For NbP (I4_1md), the share of Nb replaced by Ta is sought at which the volume per atom comes to 15.795 Å³ (within 0.009 Å³). The runs use r2SCAN in VASP. Only the settings 0, 25, 50, 75 and 100 % are available for runs.

At 25 % the first run gives 15.884 Å³. Since the value is too high and the direction is not yet known, the next run is at 75 %. It gives 15.796 Å³. This matches the target of 15.795 Å³ within the tolerance, so the search ends after two runs.